The aim of this part of the work was to locate the biaxial strain in the (010) plane for which the volume per atom of WMo3Te2S6 (Imm2) equals 20.470 Å³ within a tolerance of 0.100 Å³. The calculations were carried out with r2SCAN+D3(BJ) in VASP. Since runs are possible only at -3, -1.5, 0, +1.5 and +3 %, the answer is restricted to these values.

We began at −3 %, where the calculation yields 19.070 Å³. It is known that stretching a crystal usually gives it more volume. As the current result was too low, this pointed to 0 % as the next setting, and the run there gave 20.008 Å³.

Drawing a straight line through the last two points suggests that the target is reached at roughly +1.5 %. At the nearest available setting, +1.5 %, the calculation yields 20.488 Å³. This is close enough to the target of 20.470 Å³ to fall within the tolerance, which ended the search.